We wish to determine the thickness of a film with (10-11) faces that brings the mean nearest-neighbour distance of CdTiO3 (R-3) to 1.9280 Å, to within 0.0030 Å. The calculations are made in VASP 6.6.1 with r2SCAN. The available settings are limited to 4.3, 8.7, 13 and 17.4 Å, and the answer must be sought among these.

We begin at 4.3 Å and obtain 1.8853 Å. With the first run at an end of the range and its result too low, the remaining candidates lie on one side. 8.7 Å is run next and gives 1.9172 Å. The change went the right way but fell short. A further step, to 17.4 Å, yields 1.9367 Å. The target lies between the results at 8.7 Å and 17.4 Å, so we next try 13 Å, which lies between them. It gives 1.9295 Å. Since this value is close enough to the target of 1.9280 Å, the search is complete. It took four runs.